Using the unnamed code at the PBEsol level, we calculate the work function of 12 films with (101) faces that contain molybdenum one at a time until a value of 3.924 eV, within 0.050 eV, is found. Earlier calculations provide the mean nearest-neighbour distance for every candidate, as summarised in the following table.

| candidate | crystal structure | film | mean nearest-neighbour distance (Å) |
|---|---|---|---|
| Ta5W4Mo(101) | P4/mmm | 12.6 Å | 2.697 |
| CoIrMo2(101) | – | 8 Å, Ir at the surface | 2.568 |
| Ti2MoGe2(101) | P4/mbm | 12.3 Å | 2.519 |
| WMo8(101) | I4/mmm | 8.9 Å | 2.606 |
| Ni4Mo(101) | I4/m | 11.9 Å | 2.440 |
| CoMo(101) | P4/mmm | 12.8 Å | 2.527 |
| TaMoN(101) | P4/nmm | 5.7 Å | 2.091 |
| CoNiMo2(101) | – | 8 Å, Ni at the surface | 2.530 |
| TiNb2Mo3(101) | P4/mmm | 12.0 Å | 2.653 |
| Ta3WMo2(101) | P4/mmm | 12.1 Å | 2.698 |
| CoRhMo2(101) | – | 8 Å, Rh at the surface | 2.555 |
| TiTa4Mo5(101) | P4/mmm | 9.4 Å | 2.624 |

In the case of films with (101) faces that contain molybdenum, earlier work shows that a larger mean nearest-neighbour distance is largely associated with a smaller work function, and the search is steered accordingly.

CoNiMo2(101) is calculated first and gives 4.958 eV. The result is above the target, so Ta5W4Mo(101), with a larger mean nearest-neighbour distance of 2.697 Å, is calculated next and gives 4.098 eV. Since the result lies above the target, the next candidate should have a larger mean nearest-neighbour distance. The choice is Ta3WMo2(101) (2.698 Å), giving 3.942 eV. This crystal therefore meets the criterion of 3.924 eV, and the search concludes after three runs.